Finding a crystal with a chosen entropy at 298 K among crystals that contain aluminium

Out of 12 crystals that contain aluminium, the goal is one with an entropy at 298 K of 36.1 J/(K·mol of atoms), within 0.8 J/(K·mol of atoms). Candidates are calculated one after another with r2SCAN in VASP.

Here are the volumes per atom of the candidates, taken from calculations done before:

| candidate | structure | volume per atom (Å³) |
|---|---|---|
| AlIn4As5 | I-4m2 | 27.3 |
| Al2Cu | antifluorite | 15.7 |
| V2Al | I4/mmm | 14.0 |
| VAl | Cmmm | 14.0 |
| ScAlO3 | R3c | 9.8 |
| GaAlN2 | Cm | 10.9 |
| Al2InNi3 | P-3m1 | 13.0 |
| AlInO3 | R3c | 10.2 |
| YAl | CsCl type | 23.4 |
| Al2Pd | antifluorite | 17.1 |
| Al3SbAsP | Cm | 24.1 |
| AlN | rock salt | 8.2 |

Looking at earlier results for crystals that contain aluminium, the ones with a larger volume per atom mostly show a higher entropy at 298 K, so the volume per atom serves as a guide in the choice. The calculation for YAl, the first candidate, gives 32.4 J/(K·mol of atoms). Too low. A larger volume per atom should help, so AlIn4As5 is next, with a volume per atom of 27.3 Å³, and it gives 36.7 J/(K·mol of atoms). So this crystal is the one, found after two runs.